## A search among crystals that contain oxygen for a given band gap: progress report

We are looking for a crystal among 9 crystals that contain oxygen whose band gap is 6.98 eV, to within 0.10 eV. Each candidate is calculated with r2SCAN0 in the unnamed plane-wave code, one after the other. We did not relax the structures with the same method. They had been relaxed with PBEsol before these calculations. The candidates and their known mean atomic mass are listed in the table.

| candidate | mean atomic mass (u) |
|---|---|
| LaScO3 (R-3c) | 46.4 |
| In2O3 (R-3c) | 55.5 |
| Ga2O3 (R-3c) | 37.5 |
| Al2O3 (R-3c) | 20.4 |
| LuScZr2O7 (Imma) | 46.8 |
| Ce3ZrO8 (C2/c) | 53.3 |
| Y2O3 (R-3c) | 45.2 |
| Ba2TiSnO6 (Amm2) | 53.7 |
| TiSnPb2O6 (Fm-3m) | 67.7 |

For crystals that contain oxygen, previous results suggest that the mean atomic mass and the band gap tend to move in opposite directions: a higher mean atomic mass mostly means a smaller band gap. The search makes use of this.

We started with Y2O3, which gives 7.14 eV. Too high. We therefore moved to a higher mean atomic mass and took LaScO3, with 46.4 u. It yields 7.00 eV. That matches the target of 6.98 eV within the tolerance, and the search ends after two runs.